There are 16 crystals of space group P3m1 that contain nitrogen to choose from. We want one with a longitudinal speed of sound of 6.76 km/s, give or take 0.10 km/s. We calculate one candidate at a time with r2SCAN in the unnamed plane-wave code.

The table below gives the known mean atomic mass of every candidate.

```
candidate   mean atomic mass (u)
ScAl3Ga2N6                  29.1
ZrWN                        96.4
TiV2MoN4                    37.7
ZrCdN2                      57.9
Hf2NbCN2                    81.7
ZrHfCN                      73.9
GaInN2                      53.1
HfRuN                       97.9
InAlN2                      42.5
MgGeN2                      31.2
TiVCN                       31.2
Zr2HfC2N                    66.5
ZrTiVN3                     38.7
Ga3InN4                     47.5
Hf2WCN2                     96.8
Al5GaP3N3                   28.3
```

Among crystals of space group P3m1 that contain nitrogen, a higher mean atomic mass mostly goes with a lower longitudinal speed of sound. This is known from earlier results. It guided my choice.

We start with TiVCN. The result is 9.41 km/s. This is too high. So we pick a crystal with a higher mean atomic mass: Hf2NbCN2, with 81.7 u. It gives 6.63 km/s. The last two results give a linear estimate of about 79.3 u for the mean atomic mass. Among those left, ZrHfCN is nearest, at 73.9 u. It gives 6.70 km/s. With 6.70 km/s, ZrHfCN meets the target. The search took three runs in total.